The aim is to find which of 10 crystals that contain ruthenium has a volume per atom of 22.714 Å³, within 0.300 Å³. The volume per atom is calculated for one candidate at a time with PET-OMAD-S in UPET 0.3.1. The candidates and their known mean atomic masses are listed in the table.

```
candidate	mean atomic mass (u)
TiAlRu2 (Heusler)	69
Ta2NbRu3 (P4/mmm)	126
RuTe2 (Pnnm)	119
NiRu (R-3m)	80
GaRu3 (P6_3/mmc)	93
Rh4Ru3 (C2/m)	102
Ti2CuRu (P4/mmm)	65
TiRuMo2N2 (Imm2)	61
In2Ru (P4/mmm)	110
NiRu2SiGe2 (P3m1)	72
```

The next candidate was chosen using a trend from earlier results for crystals that contain ruthenium: a higher mean atomic mass mostly goes with a larger volume per atom.

Starting with NiRu2SiGe2, the calculated volume per atom is 12.822 Å³.

The value lies below the target. The next candidate, RuTe2, has a higher mean atomic mass of 119 u and gives 22.748 Å³.

This crystal is therefore the one the search was looking for.